Using VASP with PBEsol, we calculate the band gap of 15 crystals that contain zinc one by one until one comes to 0.5 eV, within 0.1 eV.

Earlier calculations already provide the formation energy for every candidate, listed here.

| candidate | structure | formation energy (eV/atom) |
|---|---|---|
| Zn3Te2Se | P-3m1 | -0.2294 |
| ZnCdCu2O4 | P4/mmm | -0.7496 |
| Zn2Pb3SeS4 | R3m | -0.4703 |
| ZnIn2Te3Se | Cm | -0.3700 |
| ZnSiO3 | R3c | -2.1807 |
| Mg2ZnCdS2O2 | Pm | -1.4640 |
| Ca3ZnO4 | Pm-3m | -2.5821 |
| Ca2ZnN2 | I4/mmm | -0.8076 |
| Mg2Zn3Cd3O8 | Pm | -1.5861 |
| MgZnSn4O10 | Amm2 | -1.8149 |
| Zn3CdSeS3 | R3m | -0.7135 |
| K2ZnS2O6 | R-3m | -1.6605 |
| Zn4TeSe3 | Pm-3m | -0.3133 |
| ZnHg3Se2S2 | P3m1 | -0.2794 |
| Zn2GaAgTe4 | I-42m | -0.3099 |

For crystals that contain zinc, earlier results link a higher formation energy to a smaller band gap in most cases. Candidates are picked with this in mind.

The first result, for Ca2ZnN2, is 0.7 eV. To bring the value down, the next candidate has a higher formation energy. This is Zn3CdSeS3 at -0.7135 eV/atom, giving 1.4 eV. The result for Zn3CdSeS3 moved away from the target, against the rule of thumb, so the formation energy is not all that counts. The search continues. To bring the value down, the next candidate has a higher formation energy. This is Zn3Te2Se at -0.2294 eV/atom, giving 0.0 eV. The straight line through the last two results reaches the target at a formation energy of about -0.4023 eV/atom. Next is ZnIn2Te3Se, whose formation energy of -0.3700 eV/atom is nearest, and the result is 0.5 eV. This is within the tolerance, so this crystal is the one sought.